This section finds the biaxial strain in the (001) plane that gives ReW3 (P2/m) a density of 19.103 g/cm³. The tolerance is 0.030 g/cm³. PBE calculations in the unnamed code are used. The choice of setting is limited to -1, 0, +1 and +2 %.

We start at 0 %. The result is 19.322 g/cm³. The current result is too high. It is known that stretching a crystal usually lowers its density. This points to +2 %, which gives 18.881 g/cm³. From a straight line through the last two points, the target lies at about +1.0 %. The run at +1 % gives 19.103 g/cm³. The result meets the target of 19.103 g/cm³ within the tolerance. The search ends after three runs.